Goal: an in-plane stress of -10.6 GPa for GaB5PN5 (P3m1), within 1.0 GPa, by choosing the biaxial strain in the (0001) plane. Method: PET-OMat-S, run in UPET. Runs are available only at -2.4, -1.2, +1.2 and +2.4 %.

The starting point is +1.2 %. There the value is 6.2 GPa. So far the value is too high. We know that more stretching needs more tensile stress. The search therefore moves to -2.4 %. The result is -13.9 GPa. Between -2.4 % and +1.2 % the value crosses the target. So we choose -1.2 % next, which gives -6.6 GPa. The target, -10.6 GPa, falls between the results for -2.4 % and -1.2 %. These two settings are neighbours. Neither run comes within the tolerance. -2.4 % is closest, with -13.9 GPa. Linear interpolation puts the target at about -1.9 %.